## Screening point defects in crystals that contain antimony by defect formation energy

Search over 11 point defects in crystals that contain antimony for a defect formation energy of 1.207 eV, within 0.070 eV. One PET-OMAD-S+D3(BJ) calculation per candidate, run in UPET 0.3.1. Each candidate's maximum shift of a host atom is already known from earlier calculations, as listed below.

| candidate | crystal structure | defect | max. shift of a host atom (Å) |
|---|---|---|---|
| Al3Ga2Sb5 | R3m | Ga-on-Al antisite (site 1 of 3), cell of 30 atoms | 0.0 |
| Ga2SbAs | P-4m2 | As-on-Ga antisite, cell of 32 atoms | 0.1 |
| Sb4Te3Se3 | Cm | Sb vacancy (site 1 of 4), cell of 29 atoms | 0.3 |
| Sb2Se3 | R-3m | H interstitial, cell of 36 atoms | 0.2 |
| Al4SbAs2P | Pm | Li interstitial, cell of 33 atoms | 0.1 |
| GaIn3Sb4 | Amm2 | Sb vacancy (next to 2 Ga and 2 In), cell of 31 atoms | 0.7 |
| SnBiSbTe4 | – | Te vacancy (next to 3 Sb and 3 Sn), sheet, cell of 27 atoms | 0.5 |
| Sb4Te5Se | P1 | Sb-on-Te antisite (site 1 of 5), cell of 30 atoms | 0.1 |
| GaB3SbAs3 | Pmm2 | B-on-As antisite (site 2 of 3), cell of 32 atoms | 0.4 |
| BiSb3Te6 | R3m | Te vacancy (site 2 of 6), cell of 29 atoms | 0.2 |
| Sb4Te4SeS | Pm | Se interstitial, cell of 31 atoms | 1.3 |

In earlier results for point defects in crystals that contain antimony, maximum shift of a host atom and defect formation energy mostly rise together: a larger maximum shift of a host atom goes with a higher defect formation energy. The next candidate is chosen on that basis.

The first candidate is the Te vacancy in SnBiSbTe4. Its defect formation energy comes out as 1.767 eV.

Too high. The Sb vacancy in Sb4Te3Se3, whose maximum shift of a host atom is 0.3 Å, is smaller in maximum shift of a host atom and gives 1.248 eV.

This crystal meets the target within the tolerance. The search stops here.